Search over biaxial strain in the (001) plane for a prescribed band gap of Si5SnC6 (Cm)

This section describes a search for the biaxial strain in the (001) plane at which the calculated band gap of Si5SnC6 (Cm) equals 1.18 eV within 0.01 eV. All runs used PBE as implemented in GPAW 26.7.0. Runs are available at -3, -2, -1 and 0 % and at no other settings.

We began at -2 %, which yields 1.27 eV. This is too high, and since a single run does not indicate which direction to take, a second run was performed at -1 %. It gives 1.33 eV. A linear estimate based on the last two points places the target near -3.5 %. We therefore ran at -3 %, the closest setting available, and obtained 1.18 eV. This meets the target within the tolerance, and the search is therefore complete.

The following table gives every run mentioned above, in the sequence in which the runs were carried out.

```
strain (%)  band gap (eV)
-2                   1.27
-1                   1.33
-3                   1.18
```